Candidates from crystals of space group I4/mcm with a required formation energy

Among 11 crystals of space group I4/mcm, one with a formation energy of -0.57 eV/atom (tolerance 0.10 eV/atom) is sought. Candidates are calculated one after the other with PBE+U in VASP.

The mean atomic mass of each candidate is already known and is listed in the following table.

```
candidate   mean atomic mass (u)
SrLa2NiO5                     56
Ba3MnO5                       61
Ca4GdSiGe2                    61
Ba3FeO4F                      61
Ca3FeO4F                      29
Gd5Cu2Hg                     139
Gd4TbAg2Sb                   141
Sr2YCo3O8                     41
Gd5CdPd2                     139
FeHgF4                        55
Sr3FeO4F                      45
```

Since earlier results for crystals of space group I4/mcm show that a higher mean atomic mass mostly goes with a higher formation energy, the mean atomic mass serves as a guide in this search.

The first candidate is SrLa2NiO5, and its formation energy comes out as -3.01 eV/atom. To bring the value up, we go to a higher mean atomic mass. The candidate Gd4TbAg2Sb, at 141 u, gives -0.41 eV/atom. That is above the target, so we choose Gd5CdPd2, whose mean atomic mass of 139 u is lower. It gives -0.49 eV/atom. This is the crystal that was looked for, so the search ends here.